The question here is which of 11 crystals that contain hafnium has a formation energy of -1.773 eV/atom, within 0.100 eV/atom. We calculate the formation energy one candidate at a time with SevenNet-l3i5 in SevenNet.

Each candidate's mean nearest-neighbour distance is already known from earlier calculations, and the table collects them:

\begin{tabular}{lrr}
\hline
candidate & structure & mean nearest-neighbour distance (Å) \\
\hline
Sr2HfPbO6 & P4/m & 2.202 \\
Zr3HfO8 & P-43m & 2.101 \\
ZrHfTi2N4 & Pmmm & 2.194 \\
HfTaCN & P3m1 & 2.252 \\
HfCoNiSi2 & C2/m & 2.367 \\
Sr2CaHf3O9 & P4/mmm & 2.230 \\
Hf2Ta3MnSb2 & Pm & 2.701 \\
Hf2N & rutile & 2.236 \\
ZrHf3S8 & I-42m & 2.558 \\
Ba4ZrHf3O12 & Im-3m & 2.276 \\
ZrHf2TiSe8 & P-42m & 2.634 \\
\hline
\end{tabular}

To choose the next candidate, we lean on earlier results for crystals that contain hafnium, which show that those with a larger mean nearest-neighbour distance mostly have a higher formation energy. First up is HfCoNiSi2, with a formation energy of -0.778 eV/atom. The result exceeds the target. The next choice, ZrHfTi2N4, has a smaller mean nearest-neighbour distance of 2.194 Å and gives -1.713 eV/atom. That settles it: this is the crystal we were looking for, found after two runs.